**Biaxial strain in the (001) plane as a route to a target volume per atom in InCo2Ni (I4/mmm)**

This search looks for the biaxial strain in the (001) plane at which the volume per atom of InCo2Ni (I4/mmm) equals 13.473 Å³, to within 0.010 Å³. All runs are done with rVV10 in VASP. A run can be set up at -1.2, 0, +1.2 and +2.4 %, but not at any other setting.

The first run, at 0 %, gives 13.414 Å³. So far the result is too low. It is known that stretching a crystal usually gives it more volume. This points to +2.4 % as the next setting, which gives 13.548 Å³. A straight line through the last two points crosses the target at about +1.1 %. Of the available settings, +1.2 % is nearest. It gives 13.478 Å³. That meets the target within the tolerance, so the search finishes with three runs.